Screening of crystals that contain caesium for a given density

We screen 9 crystals that contain caesium for a density of 4.51 g/cm³, with a tolerance of 0.09 g/cm³. Each calculation uses rev-vdW-DF2 in CP2K 2026.2 and treats a single candidate.

Each candidate is listed with its known mean atomic mass.

| candidate | mean atomic mass (u) |
|---|---|
| Cs2PtF6 (P-3m1) | 64 |
| Cs2Pt3Se4 (Fmmm) | 130 |
| CsRbNaScF6 (P4/nmm) | 40 |
| CsNaPdI2Br4 (I-4m2) | 93 |
| CsCdBr3 (cubic perovskite) | 97 |
| Cs2CdSnBr2Cl4 (I4/mmm) | 80 |
| Cs2Pd2PtSe4 (Fmmm) | 110 |
| Cs2PtCl6 (Fm-3m) | 75 |
| CsGeCl3 (cubic perovskite) | 62 |

Earlier results for crystals that contain caesium show that a higher mean atomic mass mostly goes with a higher density. This trend guides the choice of candidates.

CsGeCl3 is calculated first. The result is 3.49 g/cm³.

The result undershoots. A higher mean atomic mass should help, so we take Cs2CdSnBr2Cl4 (80 u). It returns 3.90 g/cm³.

Fitting a straight line to the last two results gives a mean atomic mass of about 107 u. Of the candidates left, Cs2Pd2PtSe4 lies closest with 110 u. The calculation returns 6.26 g/cm³.

The last two results define a straight line. It meets the target at a mean atomic mass of roughly 88 u. We take CsNaPdI2Br4 (93 u), the nearest candidate left, and obtain 4.53 g/cm³.

This crystal is therefore the one sought, and the search ends.